Among 11 crystals of space group P-6m2, I looked for one with a longitudinal speed of sound of 6.35 km/s, within 0.20 km/s, calculating one at a time with PET-OMat-S in UPET 0.3.1. For each candidate, the mean nearest-neighbour distance is known from previous calculations:

```
candidate  mean nearest-neighbour distance (Å)
Hf2NCl                                   2.424
CoAg2Sn2                                 2.684
W3MoN4                                   2.197
Ti6CrSiC4                                2.214
WN2                                      1.649
Ti6SeS5                                  2.491
MnFe2Co                                  2.409
RbCd6Au4                                 2.924
SiC                                      1.770
CuRu3                                    2.624
ZrWC2                                    2.228
```

Earlier results for crystals of space group P-6m2 show that those with a larger mean nearest-neighbour distance mostly have a lower longitudinal speed of sound, so I used that to guide the choice.

The first candidate was CoAg2Sn2, and its longitudinal speed of sound came out as 4.03 km/s. Too low, so I picked MnFe2Co, whose mean nearest-neighbour distance of 2.409 Å is smaller. Its result was 6.34 km/s. This one fits, and the search ended after two runs.